Our goal is a band gap of 4.15 eV for PaRbF6 (Cmme), within 0.01 eV, and the setting we can change is the pressure. We find it by running LDA calculations in VASP. These calculations did not relax the structures themselves. The structures had already been relaxed with r2SCAN+D3(BJ). Before we look for an answer, keep in mind that calculations can only be run at a fixed set of settings, namely 0, 2.5, 5 and 7.5 GPa.

The search starts at 0 GPa, where the result is 4.21 eV. A value that is too high at an extreme setting narrows the search a good deal: only the settings on one side are left. Following this, we move on to 5 GPa. The calculation gives 4.15 eV. That result lies within the tolerance, and we can stop here. The search took two runs.